# Choice of the biaxial strain in the (0001) plane for a prescribed mean nearest-neighbour distance of TiPdGe (P-62m)

We determine the biaxial strain in the (0001) plane at which the mean nearest-neighbour distance of TiPdGe (P-62m) reaches 2.561 Å within 0.001 Å, using PBE calculations in the unnamed code. Calculations are available only at the following settings: -1.5, -1, -0.5 and 0 %.

The first run, at 0 %, gives 2.583 Å.

The result so far is too high. Given that stretching a crystal usually moves its atoms apart, -0.5 % is chosen next and yields 2.576 Å.

A straight line through the last two runs reaches the target at about -1.57 %. The nearest available setting, -1.5 %, gives 2.561 Å.

This agrees with the target within the tolerance. The search ends after three runs.